Finding the biaxial strain in the (001) plane at which Ni2SiGe (P2_1/m) reaches a wanted density

This search targets a density of 7.264 g/cm³ (within 0.010 g/cm³) for Ni2SiGe (P2_1/m), varying the biaxial strain in the (001) plane. All runs use r2SCAN in VASP 6.6.1. Runs can be performed at -2, -1, 0, +1 and +2 %, but not at any intermediate setting.

A first run at 0 % gives 7.186 g/cm³. So far the value is too low. We know that stretching a crystal usually lowers its density, so the search continues with -2 % and obtains 7.328 g/cm³. Drawing a straight line through the latest two points puts the target near -1.1 %. At -1 %, the closest setting, the result is 7.259 g/cm³. That result meets the target of 7.264 g/cm³ within the tolerance, and we stop after three runs.

Here is the full list of runs, in the same order as they were made.

| strain (%) | density (g/cm³) |
|---|---|
| 0 | 7.186 |
| -2 | 7.328 |
| -1 | 7.259 |